I searched for the share of Rh replaced by Al at which the calculated longitudinal speed of sound of ScRh3 (Cu3Au type) equals 6.105 km/s within 0.100 km/s. All runs used PBEsol in VASP 6.6.1. Only a fixed set of settings could be run, namely 0, 33.3, 83.3 and 100 %.

A first run at 100 % resulted in 7.890 km/s. At the extreme setting used first, the result came out too high. This left settings on one side only, and the following run, at 33.3 %, gave 6.086 km/s. With this value inside the tolerance, I ended the search, having made two runs. An interpolation between the runs places the exact value of 6.105 km/s at about 34.0 %.